The question is which of 16 gallium-doped crystals has a change in volume per atom of 1.238 %, within 0.100 %. I calculated the change in volume per atom for one candidate at a time, with MACE-MPA-0+D3(BJ) in MACE. Earlier calculations give the distance to the site's neighbours of each candidate. Here they are:

| candidate | crystal structure | defect | mean distance to neighbours (Å) |
|---|---|---|---|
| Ba2ZnGe2O7 | P-42_1m | Ga-doped, cell of 24 atoms | 1.866 |
| LiC | Immm | Ga-doped, cell of 32 atoms | 1.845 |
| ZnN2O6 | Pa-3 | Ga-doped, cell of 36 atoms | 2.049 |
| C | Ia-3 | Ga-doped, cell of 32 atoms | 1.866 |
| Ba2ZrSnO6 | P4/mmm | Ga-doped, cell of 40 atoms | 2.065 |
| SiGeO4 | I4_1md | Ga-doped, cell of 36 atoms | 1.938 |
| Mg2ZnO3 | P-3m1 | Ga-doped, cell of 24 atoms | 2.158 |
| ZnIn2SnAs4 | I-42m | Ga-doped, cell of 32 atoms | 2.501 |
| CsCSN | Pnma | Ga-doped, cell of 32 atoms | 1.769 |
| TiGeC2 | P6_3mc | Ga-doped, cell of 32 atoms | 2.051 |
| Mg3ZnO4 | P4/mmm | Ga-doped, cell of 32 atoms | 2.038 |
| Mg3Zn2O5 | R-3m | Ga-doped, cell of 40 atoms | 2.058 |
| WMo3S8 | P-6m2 | Ga-doped, cell of 48 atoms | 2.435 |
| AlInCdO4 | R3m | Ga-doped, cell of 28 atoms | 1.972 |
| Zn6SeS5 | P3m1 | Ga-doped, cell of 36 atoms | 2.313 |
| TiSnO4 | I-4m2 | Ga-doped, cell of 30 atoms | 2.054 |

For gallium-doped crystals, earlier results link the two properties in opposite directions. Those with a larger distance to the site's neighbours mostly have a smaller change in volume per atom. I picked candidates on that basis.

1. The first candidate is Ga-doped Mg2ZnO3. Its change in volume per atom comes out as 0.940 %.
2. The value is too low. Next came Ga-doped Mg3Zn2O5, with a smaller distance to the site's neighbours of 2.058 Å. That gives 1.044 %.
3. Too low, so I picked Ga-doped ZnN2O6, whose distance to the site's neighbours is smaller at 2.049 Å. Its result is 0.013 %.
4. With Ga-doped ZnN2O6, the rule of thumb failed. Other factors besides distance to the site's neighbours matter here. Since the result is too low, Ga-doped Ba2ZnGe2O7 is chosen next for its smaller distance to the site's neighbours (1.866 Å). Its calculation yields 1.198 %.

That matches the target of 1.238 %. The search ends with this crystal, after four runs.